# Control of the mean nearest-neighbour distance of Y3Sc2AlN6 (Cm) by way of the biaxial strain in the (100) plane

At which biaxial strain in the (100) plane does the mean nearest-neighbour distance of Y3Sc2AlN6 (Cm) reach 2.2100 Å, within 0.0009 Å? Calculations with MACE-MPA-0 in MACE 0.3.16 are used to find out. Runs can be performed at -0.8, 0, +0.8 and +1.6 % and at no other settings.

The search begins at 0 %, which gives 2.2191 Å.

So far the result is too high. It is known that stretching a crystal usually moves its atoms apart. The search therefore moves to -0.8 %, which gives 2.2096 Å.

With the target at 2.2100 Å, the result falls within the tolerance. The search therefore stops.

Interpolation between the runs gives about -0.766 % for a value of exactly 2.2100 Å.